# Which of the crystals of space group P31m that contain sulfur has the wanted mean nearest-neighbour distance

There are 11 crystals of space group P31m that contain sulfur to choose from. The aim is a mean nearest-neighbour distance of 2.6131 Å, within 0.0060 Å. Candidates are calculated one after the other with PET-OMat-S in UPET 0.3.1.

Each candidate is listed with its mean atomic mass, which is known beforehand.

```
candidate      mean atomic mass (u)
Zn3Si2GeC3S3                   38.1
Cd6TeSe2S3                     88.0
Mg3Zn3TeSe3S2                  58.1
Mg2Zn3SnSe3S3                  58.0
Cd12TeSe2S9                    80.1
ZnCd5SeS5                      72.2
MgZn3Sn2Se3S3                  65.9
Mg3SeS2                        36.0
MgCd5S6                        64.9
ZnHg8Te6S3                    140.7
Hg3SeS2                       124.1
```

For crystals of space group P31m that contain sulfur, earlier results indicate that the mean atomic mass and the mean nearest-neighbour distance tend to rise together. This informs which candidate to try. The search starts with Mg2Zn3SnSe3S3, which gives 2.4802 Å. Too low. We move to a higher mean atomic mass and select Cd6TeSe2S3, with 88.0 u. There the value is 2.6179 Å. This is the crystal we were looking for.